We screen 12 crystals that contain zirconium for an elastic constant C44 of 136 GPa, allowing 4 GPa, with sequential SevenNet-l3i5 calculations in SevenNet.

For each candidate, the volume per atom is known from earlier calculations, as the following table shows.

| candidate | structure | volume per atom (Å³) |
|---|---|---|
| ZrWN2 | P-3m1 | 11.438 |
| Zr2TiGe | Heusler | 19.707 |
| Zr4TaV3C4N4 | P3m1 | 11.388 |
| Zr4GeO10 | R-3m | 10.999 |
| ZrMoN2 | P-6 | 11.868 |
| Zr4TaC5 | I4/mmm | 12.769 |
| ZrHf2NbN4 | I-4m2 | 11.662 |
| CaZrPd2Sn2 | R3m | 23.726 |
| Ba3Zr2Nb2O12 | R-3m | 15.123 |
| MgZrAlRu | F-43m | 17.317 |
| ZrHfAl4C5 | R3m | 12.067 |
| ZrSiC2 | R3m | 13.907 |

The choice of candidates follows a trend seen in earlier results for crystals that contain zirconium. In these, a larger volume per atom usually comes with a lower elastic constant C44.

1. CaZrPd2Sn2 comes first, with a calculated elastic constant C44 of 22 GPa.
2. To bring the value up, we move to ZrSiC2, which has a smaller volume per atom (13.907 Å³). Its result is 27 GPa.
3. Since the result is too low, the next candidate has a smaller volume per atom. Zr4GeO10 (10.999 Å³) gives 140 GPa.

This crystal fulfils the criterion, which concludes the search.